**Exercise: searching crystals of space group R3 for a wanted band gap**

The task is to find, among 10 crystals of space group R3, a crystal whose band gap is 2.564 eV. A deviation of 0.200 eV is allowed. The calculations use RPBE in GPAW, one crystal after another. All structures were first relaxed. This was done with PBE.

Each candidate comes with a known mean atomic mass, shown in the table.

```
candidate   mean atomic mass (u)
Ta3Nb3HgSn                 142.6
Li2TaVO6                    34.2
LuAlGa2O6                   43.7
Sc2AlBiO6                   42.2
Sc3InO6                     34.6
Si3Ge3N8                    29.6
AlGaIn2Se6                  80.0
MgTeO                       56.0
Mg2SiGeO6                   24.5
Lu3GaO6                     69.1
```

Among crystals of space group R3, a higher mean atomic mass mostly goes with a smaller band gap. This is known from earlier results, and it guides our choice.

First we calculate MgTeO. This gives 0.416 eV. The result lies below the target. So we turn to Si3Ge3N8, which has a lower mean atomic mass of 29.6 u. Its value is 2.908 eV. A straight line through the last two results puts the target at a mean atomic mass of about 33.2 u. Of the crystals left, Li2TaVO6 comes nearest, with 34.2 u. It gives 2.809 eV. The value is above the target. The next candidate should have a higher mean atomic mass. We take Sc2AlBiO6, whose mean atomic mass is 42.2 u. The result is 2.623 eV. This crystal meets the target of 2.564 eV. We stop after four runs.